## Finding a crystal with a set electronic permittivity among crystals that contain oxygen

The search covers 14 crystals that contain oxygen, looking for an electronic permittivity of 6.09 within 0.10. I calculated the electronic permittivity for one candidate at a time, with PBE in Quantum ESPRESSO 7.5. For the crystal structures, a relaxation with another method, PBEsol, was done first.

The table below lists the minimum direct gap for each candidate, as known from earlier calculations.

| candidate | structure | minimum direct gap (eV) |
|---|---|---|
| CaTiO3 | Amm2 | 2.86 |
| KNbO3 | R3m | 3.07 |
| AlInO3 | P6_3/mmc | 2.69 |
| PbTiO3 | Amm2 | 2.32 |
| SiO2 | fluorite | 2.08 |
| SrHfO3 | P4mm | 4.13 |
| BaSrTi2O6 | Amm2 | 2.32 |
| KAlMo2O8 | P-3m1 | 3.97 |
| BaTiO3 | cubic perovskite | 1.98 |
| BaTiO3 | Amm2 | 2.55 |
| BeO | wurtzite | 7.67 |
| ZrGeO4 | Cmmm | 1.46 |
| SrTiO3 | Amm2 | 2.34 |
| SrNb2O6 | P4/mmm | 2.16 |

For crystals that contain oxygen, earlier results suggest a trend: the minimum direct gap and the electronic permittivity tend to move in opposite directions, so those with a larger minimum direct gap mostly have a lower electronic permittivity. This guides which one to pick.

For the first run I took KNbO3, and the result is 5.46.

The result is below the target. I therefore moved to a crystal with a smaller minimum direct gap, namely PbTiO3 (2.32 eV), which gives 7.36.

The last two results, joined by a straight line, reach the target at a minimum direct gap near 2.82 eV. CaTiO3 is the nearest remaining candidate, at 2.86 eV, and comes out at 5.64.

A straight line through the last two results puts the target at a minimum direct gap of about 2.72 eV. Of the crystals left, AlInO3 comes nearest (2.69 eV), and it gives 3.94.

The result for AlInO3 moved away from the target, against the rule of thumb, so the minimum direct gap is not all that counts. The search goes on. Since the value falls short, the next candidate is SrTiO3, whose minimum direct gap of 2.34 eV is smaller. The result is 6.10.

This is close enough to the target of 6.09, so the search ends here, after five runs.